Using Quantum ESPRESSO with PBE, we determined which biaxial strain in the (001) plane brings the density of AlAs (zinc blende) to 3.78 g/cm³, allowing a deviation of 0.01 g/cm³. Runs are available at -4.5, -3, -1.5 and 0 % and at no other settings.

We began at 0 %, which yields 3.59 g/cm³. Because stretching a crystal usually lowers its density, a result that is too low points towards -3 %. The calculation at that setting gives 3.71 g/cm³.

A straight line through the last two runs reaches the target at about -4.7 %. The nearest available setting is -4.5 %, which gives 3.78 g/cm³. This lies within the tolerance, and the search ends here.